## Search over share of Ti replaced by Zr for a target transverse speed of sound in TiN (rock salt)

At what share of Ti replaced by Zr does the transverse speed of sound of TiN (rock salt) come to 6.11 km/s, within 0.07 km/s? To answer this, we ran calculations with PBEsol in VASP at a sequence of settings. Our runs are restricted to 0, 25, 50, 75 and 100 %, which means any answer must come from among these points.

At 50 %, the first calculation returned 5.17 km/s.
Since the value was below the target and one run alone gave no indication of direction, we tried 25 % next and obtained 5.55 km/s.
Since the previous step moved the right way without reaching the target, the next run was placed further on, at 0 %, giving 6.09 km/s.
The result matches the target of 6.11 km/s within the tolerance, and with three runs made the search was finished.

All of the runs described above appear in the next table, listed in the sequence in which they were made.

| share replaced (%) | transverse speed of sound (km/s) |
|---|---|
| 50 | 5.17 |
| 25 | 5.55 |
| 0 | 6.09 |